We determine, with sX-LDA in VASP 6.6.1, the strain along [11-20] under uniaxial stress at which BN (R3m) attains a minimum direct gap of 5.900 eV to within 0.005 eV. The calculations use structures previously relaxed with r2SCAN+rVV10. The accessible settings are restricted to -2, -1, 0, +1 and +2 %.

A first calculation at 0 % yields 5.885 eV. Since the result is too low and a single run fixes no direction, +1 % is tried next and gives 5.843 eV. The direction was wrong. On the opposite side, at -2 %, the result is 5.913 eV. A straight line through the last two runs reaches the target at about -1.4 %. The nearest available setting, -1 %, gives 5.900 eV. The result lies within tolerance, so the search stops after four runs.